Which biaxial strain in the (100) plane brings the strain normal to the plane of LiLa2RuO6 (P2_1/c) to −0.981 %? We accept anything within 0.100 %. To find out, we run PET-OMat-S in UPET. Nothing between the listed points is computed. The available settings are -1.5, -0.75, +0.75 and +1.5 %.

We start at −1.5 %. The result is 1.156 %. The value came out too high. What we know is that a crystal that is stretched in a plane usually gets thinner across it. So +0.75 % is the sensible next step. It gives −0.528 %.

From a straight line through the last two runs, the target sits at roughly +1.36 %. Running at +1.5 %, the closest option, gives −1.041 %. This is close enough to −0.981 %. We are done, after three runs.